### Selecting one of the crystals that contain tin by its elastic constant C13

We search 12 crystals that contain tin for an elastic constant C13 of 25 GPa, within 1 GPa. Each candidate is calculated in turn with PET-OMat-S+D3(BJ) in UPET.

The formation energy of each candidate is known from earlier calculations:

```
candidate	structure	formation energy (eV/atom)
TiSnSeS3	P3m1	-0.88
Sr2CaGa3Sn3H3	R3	-0.49
ZrHfNi2Sn2	R3m	-0.70
ZrSn3Se8	P-3m1	-0.58
SnS2	CdI2 type	-0.55
PtSn2S6	P-3m1	-0.52
SnPbI6	R3	-0.76
SnPbCl6	R3	-1.33
ZrHfSnSe6	P312	-0.96
SnPbBr6	R3	-1.04
ZnSnS3	P3m1	-0.55
ZnSnS3	R-3	-0.58
```

The choice is guided by earlier results for crystals that contain tin. In these, the elastic constant C13 is mostly higher where the formation energy is higher.

1. We start with ZnSnS3 (P3m1), which gives 6 GPa.
2. The value is below the target, so we pick a higher formation energy. Sr2CaGa3Sn3H3 has −0.49 eV/atom and gives 25 GPa.

This crystal is the one that was looked for.